# Dependence of the volume per atom of LiLaTi2O6 (I-42m) on pressure

The question addressed here is at which pressure the volume per atom of LiLaTi2O6 (I-42m) comes to 11.11 Å³ within 0.03 Å³. Calculations with r2SCAN in VASP 6.6.1 provide the answer. Runs can be carried out at 0, 3, 6 and 9 GPa, and at no other setting.

The search begins at 9 GPa, where the result is 10.78 Å³.

Physical reasoning fixes the next step. The present value is too low, and pressure lowers the volume per atom, so the search continues with 3 GPa, giving 11.12 Å³.

With the result inside the tolerance, the search is complete after two runs.

Between the calculated points, the exact target of 11.11 Å³ corresponds to roughly 3.18 GPa.